Selection by minimum direct gap within a set of crystals of three elements

To determine which of 13 crystals of three elements has a minimum direct gap of 2.05 eV (tolerance 0.10 eV), successive RPBE calculations were performed in GPAW, one candidate at a time. The crystal structures used in these calculations had previously been relaxed with PBEsol. The candidates and their known mean atomic masses are listed in the table below.

\begin{tabular}{lrr}
\hline
candidate & structure & mean atomic mass (u) \\
\hline
AlIn2P3 & P3m1 & 58.3 \\
NaGaO2 & R-3m & 31.2 \\
Sc3InO6 & Pc & 34.6 \\
ScGaO3 & P6\_3/mmc & 32.5 \\
Li2GeO3 & Cmc2\_1 & 22.4 \\
GaIn2P3 & P3m1 & 65.4 \\
Sc2GaN3 & P-3m1 & 33.6 \\
Al5As2P3 & Imm2 & 37.8 \\
Ga3As2P & P6\_3mc & 65.0 \\
MoSnO5 & Pm & 42.1 \\
LaPS4 & I-4 & 49.7 \\
TiSi3O8 & P3m1 & 21.7 \\
Cs3Rb5O4 & R3m & 74.2 \\
\hline
\end{tabular}

Earlier data for crystals of three elements suggest that the mean atomic mass and the minimum direct gap vary in opposite directions: where the mean atomic mass is higher, the minimum direct gap is mostly smaller. The choice of candidates followed this pattern. We began with AlIn2P3, for which the minimum direct gap was calculated to be 1.38 eV. Since the value was too low, LaPS4 was calculated next, its mean atomic mass of 49.7 u being lower. The result was 2.09 eV. As the value lies within the tolerance, this is the crystal sought, found after two runs.